Among 11 crystals that contain magnesium, one with a Fermi velocity of 4.0 ×10⁵ m/s is sought, within 0.4 ×10⁵ m/s. The candidates are calculated one by one with optB88-vdW in VASP. Each candidate has a known volume per atom from previous calculations. The table shows these values.

| candidate | volume per atom (Å³) |
|---|---|
| LaMg3 (Fm-3m) | 26.06 |
| YMg3 (Fm-3m) | 24.07 |
| MgB (P6_3/mmc) | 13.33 |
| MgPd (CsCl type) | 15.91 |
| MgAu (CsCl type) | 17.82 |
| MgZnSe2 (P4/mmm) | 20.10 |
| Mg2Pt (antifluorite) | 20.33 |
| YMg (CsCl type) | 26.85 |
| CaMg3 (Fm-3m) | 25.64 |
| SrMg3 (Fm-3m) | 28.02 |
| MgAg (CsCl type) | 18.17 |

For crystals that contain magnesium, earlier data link volume per atom and Fermi velocity in opposite directions. A larger volume per atom mostly comes with a lower Fermi velocity. The search follows this link.

First, YMg3 is calculated. It gives 6.2 ×10⁵ m/s. This lies above the target. Next is YMg, whose volume per atom is larger, at 26.85 Å³. Its result is 2.9 ×10⁵ m/s. A straight line through the last two results puts the target at a volume per atom of about 25.92 Å³. Of the crystals left, LaMg3 comes nearest, with 26.06 Å³. It gives 5.4 ×10⁵ m/s. The search ends here without a match. Based on the results so far and the rule that guided the search, the wanted crystal should have a volume per atom between 26.06 Å³ and 26.85 Å³. None of the untried candidates falls in that range. The closest result was that of YMg, at 2.9 ×10⁵ m/s.